The aim is to find the biaxial strain in the (001) plane at which the strain normal to the plane of LaGdCuO4 (I4mm) reaches -1.002 %, to within 0.100 %. This is answered with MACE-MPA-0 calculations in MACE 0.3.16. It should be borne in mind that the workflow permits runs at -1.5, -0.75, +0.75 and +1.5 % alone.

The first run, at -1.5 %, gives 1.046 %.

It is known that a crystal that is stretched in a plane usually gets thinner across it. With the present value too high, the search therefore moves to -0.75 %, which returns 0.512 %.

The last two points, joined by a straight line, meet the target at around +1.38 %. Taking the nearest available setting, +1.5 %, the result is -0.951 %.

This falls within tolerance, so the search is complete after three runs.